At which pressure does the volume per atom of PtRu9 (P-6m2) reach 13.50 Å³, within 0.01 Å³? Calculations with r2SCAN in the unnamed plane-wave code are used to find out. The available settings are limited to 0, 1.5, 3 and 4.5 GPa.

Run one is at 0 GPa and comes out at 13.68 Å³.
So far the result is too high, and pressure lowers the volume per atom. That points to 3 GPa, and the run there gives 13.56 Å³.
Using a straight line through the two latest runs, the estimate is about 4.5 GPa. The nearest setting available is 4.5 GPa. Result: 13.50 Å³.
The run at 4.5 GPa gives 13.50 Å³ and meets the target. The search took three runs in total.